The aim is to find which of 14 crystals that contain gallium has a minimum direct gap of 1.57 eV, within 0.09 eV. The minimum direct gap is calculated with PBEsol in Quantum ESPRESSO, one candidate at a time. The following table gives the known mean atomic mass of every candidate.

```
candidate,structure,mean atomic mass (u)
Y2GaN3,P3m1,48.3
Al3GaAsP3,Cm,39.8
GaBTeO2,Cc,48.0
YAl2GaN4,P3m1,33.6
AlGa6As5P2,R3m,63.0
Ga3InN4,I-42m,47.5
Sc2GaBiO6,Cm,46.5
YGa5N6,Cm,43.5
Al2GaN3,P3m1,27.6
YScGaN3,I4mm,40.9
GaInAsP,Pmm2,72.6
Al2GaP2N,I-4m2,33.3
AlGa3Sb4,R3m,90.4
AlGa2InP4,Amm2,50.6
```

Among crystals that contain gallium, a higher mean atomic mass has mostly gone with a smaller minimum direct gap in earlier results, and the search makes use of this. The search begins with GaBTeO2, and the calculation gives 1.15 eV. Since the result is below the target, a crystal with a lower mean atomic mass is chosen next. This is Al3GaAsP3, whose mean atomic mass is 39.8 u, and its result is 1.61 eV. This is close enough to the target of 1.57 eV, and the search among the crystals ends here.